The question is which biaxial strain in the (100) plane brings the minimum direct gap of HfSiO4 (Cmmm) to 1.76 eV, within 0.01 eV. Each run uses LDA in ABINIT. Structural relaxation used a different method, PBE. Only the settings -2.4, -1.2, 0, +1.2 and +2.4 % are available for runs.

At 0 %, the result is 1.72 eV.

This is below the target. To find the direction, a second run follows at -2.4 %, giving 1.62 eV.

A linear estimate from the last two runs puts the target near +1.0 %. The closest setting, +1.2 %, yields 1.76 eV.

The result lies within tolerance, and the search is complete after three runs.